The question is at which pressure the density of BaCaHf2O6 (I-42m) reaches 7.780 g/cm³, within 0.010 g/cm³. Calculations with SevenNet-0+D3(BJ) in SevenNet 0.13.0 answer it. Calculations are available only at 0, 1.5, 3 and 4.5 GPa.

At 4.5 GPa, the first run yields 7.846 g/cm³. The value so far is too high. Since pressure raises the density, the next setting is 1.5 GPa, which gives 7.705 g/cm³. By a linear estimate from the last two runs, the target lies at about 3.1 GPa. The nearest setting, 3 GPa, yields 7.776 g/cm³. The result meets the target of 7.780 g/cm³ within the tolerance, so the search stops here.